**Finding the biaxial strain in the (111) plane that gives HgSe (zinc blende) the wanted in-plane stress**

The target was an in-plane stress of 0.8 GPa for HgSe (zinc blende), with a tolerance of 0.2 GPa, and the setting to find was the biaxial strain in the (111) plane. All runs used r2SCAN+rVV10 in VASP. Runs were possible at -2.4, -1.2, +1.2 and +2.4 % and at no other settings.

I started at -1.2 %, which gave -0.9 GPa. With the result too low, I used the fact that more stretching needs more tensile stress to pick the side of the next step. +1.2 % gave 0.9 GPa. That was within the tolerance of the target, so the search stopped there.